**Target longitudinal speed of sound among crystals of space group Cmmm**

Target: a longitudinal speed of sound of 5.66 km/s ± 0.10 km/s, sought among 13 crystals of space group Cmmm. Each candidate is a separate SevenNet-0 calculation in SevenNet.

Values of mean nearest-neighbour distance from earlier calculations are listed for every candidate below.

| candidate | mean nearest-neighbour distance (Å) |
|---|---|
| ZrHfCo4Si4 | 2.3690 |
| ZrGe2SnO8 | 1.9537 |
| NbSb2O7F | 1.9969 |
| Ni3RuSi8 | 2.3628 |
| TiGeO4 | 1.9279 |
| IrRuO4 | 1.9727 |
| Ni3IrSi8 | 2.3529 |
| YbPd3Pt2 | 2.7395 |
| Mg3ZnS2O2 | 2.2846 |
| TiGe2SnO8 | 1.9407 |
| HfGe2SnO8 | 1.9506 |
| TiSiO4 | 1.8287 |
| Ni2PtRu3 | 2.5865 |

For crystals of space group Cmmm, earlier results link a larger mean nearest-neighbour distance to a lower longitudinal speed of sound in most cases, so candidates were chosen with this in mind. First candidate: TiSiO4, 10.07 km/s. Too high. Moving to a larger mean nearest-neighbour distance, the search takes Ni2PtRu3, at 2.5865 Å, which returns 4.74 km/s. Draw a straight line through the last two results. It reaches the target near a mean nearest-neighbour distance of 2.4557 Å. The closest remaining candidate is ZrHfCo4Si4 (2.3690 Å), and it gives 5.71 km/s. This crystal meets the target within the tolerance, and the search finished after three runs.